## Finding the strain along [1-100] under uniaxial stress that gives Ga3InP4 (R3m) a chosen volume per atom

For Ga3InP4 (R3m), we look for the strain along [1-100] under uniaxial stress at which the volume per atom comes to 22.37 Å³, within 0.03 Å³. Each run is a calculation with PBE in VASP. Calculations are available only at the following settings: -2.4, -1.2, 0, +1.2 and +2.4 %.

We start at 0 % and obtain 22.21 Å³.

The value so far is too low. Since stretching a crystal usually gives it more volume, the next setting should lie on the side this indicates, so we try +1.2 %. It gives 22.36 Å³.

This is within the tolerance of the target, so the search ends here.